Calculations with PBE in VASP 6.6.1 are run on 12 crystals of space group P-4m2, one after the other, until one has a maximum zone-centre phonon frequency without LO shift of 242.9 cm⁻¹ within 30.0 cm⁻¹. The following table gives the bulk modulus of every candidate. The values come from earlier calculations.

```json
[
  {"candidate": "CdZnS2", "bulk modulus (GPa)": 61.3},
  {"candidate": "Al4BiSb3", "bulk modulus (GPa)": 46.8},
  {"candidate": "GaInP2", "bulk modulus (GPa)": 66.6},
  {"candidate": "NbGe2Sn", "bulk modulus (GPa)": 55.1},
  {"candidate": "In2SbAs", "bulk modulus (GPa)": 42.0},
  {"candidate": "Hg2PbP2", "bulk modulus (GPa)": 55.7},
  {"candidate": "Ga4BiSb3", "bulk modulus (GPa)": 42.5},
  {"candidate": "AlInBi2", "bulk modulus (GPa)": 34.1},
  {"candidate": "InBN2", "bulk modulus (GPa)": 204.0},
  {"candidate": "AlBN2", "bulk modulus (GPa)": 257.5},
  {"candidate": "AlGaBi2", "bulk modulus (GPa)": 37.5},
  {"candidate": "Cu3Ag3N2", "bulk modulus (GPa)": 89.1}
]
```

Earlier results for crystals of space group P-4m2 show that those with a higher bulk modulus mostly have a higher maximum zone-centre phonon frequency without LO shift. This guides the choice.

We start with Ga4BiSb3, which gives 207.1 cm⁻¹. The value is below the target, so we pick a higher bulk modulus. NbGe2Sn has 55.1 GPa and gives 262.0 cm⁻¹. That is within the tolerance, so this crystal is the one sought. The search took two runs.